For ZnSiO3 (R32), the biaxial strain in the (0001) plane required to bring the mean nearest-neighbour distance to 1.8220 Å, within 0.0005 Å, was established by a series of r2SCAN calculations with VASP. The search is limited to the values -1.5, -1, -0.5 and 0 %, at which calculations can be performed.

A first run at -1 % gave 1.8256 Å. The value obtained so far was too high. Since stretching a crystal usually moves its atoms apart, the search moved to -1.5 %, which gave 1.8221 Å. With this value, the target is reproduced within the tolerance, and the search was terminated.